This search looked for the biaxial strain in the (10-10) plane at which Re (hcp) had a volume per atom of 14.37 Å³, within 0.05 Å³. All runs used EAM in LAMMPS. Runs were limited to -3, -1.5, 0, +1.5 and +3 %, and the answer was sought among these settings only.

Starting at -3 %, the calculation returned 14.22 Å³. The value at that point was too low. Since stretching a crystal usually gives it more volume, the next run used 0 %, which gave 14.71 Å³.

From the last two runs, a linear estimate placed the target near -2.1 %. We used the closest available setting, -1.5 %, and obtained 14.46 Å³. Both -3 % and -1.5 % were run, and their results bracketed 14.37 Å³ without either falling inside the tolerance. The nearer one was -1.5 %, which gave 14.46 Å³. Joining the two results by a straight line suggested that the target would be met at about -2.1 %.